## Finding a crystal with a given Young's modulus among crystals of space group R-3m that contain oxygen

Goal: one of 11 crystals of space group R-3m that contain oxygen with a Young's modulus of 187.0 GPa, within 8.0 GPa. Candidates are calculated singly with PBE in the unnamed code. The table gives the formation energy of each candidate, taken from earlier calculations.

| candidate | formation energy (eV/atom) |
|---|---|
| La4ZrHf3O14 | -3.521 |
| ScZn2Ga3O8 | -2.017 |
| KBiO2 | -1.275 |
| LiAg3O2 | -0.529 |
| In4SiGe3O14 | -1.703 |
| CsTe2O6 | -1.144 |
| LiInAg6O4 | -0.341 |
| RbKSn2O3 | -1.418 |
| GaIn3Cd2O8 | -1.466 |
| RbKCu2O3 | -0.761 |
| Cu3AgO2 | -0.349 |

In earlier results for crystals of space group R-3m that contain oxygen, the Young's modulus mostly went down when the formation energy went up. This guides the search.

My first run is for LiAg3O2, and the result is 19.2 GPa.

Below the target. A crystal with a lower formation energy comes next, ScZn2Ga3O8 with -2.017 eV/atom, giving 188.8 GPa.

That matches the target of 187.0 GPa within the tolerance, and I stop after two runs.